A hunt through sheets that contain antimony for a target ionisation energy

We are looking for a crystal with an ionisation energy of 5.899 eV, within 0.040 eV, among 13 sheets that contain antimony. The ionisation energy of each candidate is calculated with PBE+D3(BJ) in the unnamed plane-wave code, one by one.

Earlier calculations already give the mean nearest-neighbour distance of each candidate, as listed below.

```
candidate           form  mean nearest-neighbour distance (Å)
BiSbN2F2        2 layers                                2.096
Sb2TeSeS        2 layers                                2.790
Sb2Se3          3 layers                                2.678
Bi5SbTe8Se  single layer                                3.053
BiSb5Te9    single layer                                3.022
Sb2S3           3 layers                                2.533
Sb2Te2Se    single layer                                2.979
BiSbS2I2        2 layers                                2.765
Bi4Sb2Te9   single layer                                3.053
ScSbTe3         2 layers                                2.912
BiSbTeSe2   single layer                                2.932
BiSbTe3     single layer                                3.051
Sb4Se3S3    single layer                                2.725
```

Past results for sheets that contain antimony point the way, since a larger mean nearest-neighbour distance in these crystals has mostly come with a lower ionisation energy.

1. Our first calculation, for Sb2TeSeS, gives 5.329 eV.
2. That falls short of the target, which points to a smaller mean nearest-neighbour distance. The choice is Sb2S3, with a mean nearest-neighbour distance of 2.533 Å, and it comes out at 5.383 eV.
3. Since the value falls short, we look for a smaller mean nearest-neighbour distance and choose BiSbN2F2, with 2.096 Å. Its result is 6.462 eV.

The trail ends here without a match. The pattern in the data points to a mean nearest-neighbour distance somewhere between 2.096 Å and 2.533 Å, but no candidate that is still untested lies in that range. Of the crystals we did try, Sb2S3 came nearest, with 5.383 eV.